Identifying a crystal with the required formation energy from among crystals of space group I-4m2

We require a crystal, from 10 crystals of space group I-4m2, whose formation energy is -1.522 eV/atom (tolerance 0.060 eV/atom). Each candidate is calculated in turn with VASP 6.6.1 at the r2SCAN level.

The following table gives the known mean atomic mass for every candidate.

| candidate | mean atomic mass (u) |
|---|---|
| AlIn2AsN2 | 59.9 |
| LiLaNb2O7 | 40.3 |
| Ga2CuAsS2 | 57.0 |
| B7P2N5 | 14.8 |
| SiSn | 73.4 |
| In5As4N | 88.8 |
| Ge4TeSeS2 | 70.2 |
| In5SbAs4 | 99.6 |
| Ta2Al3N3O4 | 45.7 |
| RuMoN | 70.3 |

Earlier results for crystals of space group I-4m2 show that those with a higher mean atomic mass mostly have a higher formation energy. This guides the choice of candidates. Starting with SiSn, the formation energy comes out at 0.470 eV/atom. Since the value is too high, the search moves to a lower mean atomic mass and takes LiLaNb2O7 (40.3 u), which yields -3.130 eV/atom. From the last two results, a linear estimate puts the target at a mean atomic mass of roughly 55.1 u. Among those left, Ga2CuAsS2 is nearest with 57.0 u. It yielded -0.594 eV/atom. The last two results, joined by a straight line, point to a mean atomic mass of about 50.9 u. Ta2Al3N3O4, with 45.7 u, is the closest remaining candidate and gives -1.558 eV/atom. This is the crystal sought, and the search ends after four runs.